**Finding the share of S replaced by Se that gives InS (Pnnm) a target lattice parameter b**

Using the unnamed code at the PBEsol level, we search for the share of S replaced by Se that brings the lattice parameter b of InS (Pnnm) to 10.95 Å within 0.02 Å. Runs are available at 0, 25, 50, 75 and 100 % and at no intermediate values.

The first run, at 50 %, gives 10.85 Å. Below target after one run, the search continues at 25 %, with a result of 10.76 Å. Following a straight line through the latest pair of runs points to roughly 78 %. The calculation at 75 % returns 10.95 Å. The result agrees with the target of 10.95 Å within the tolerance, and the search is complete.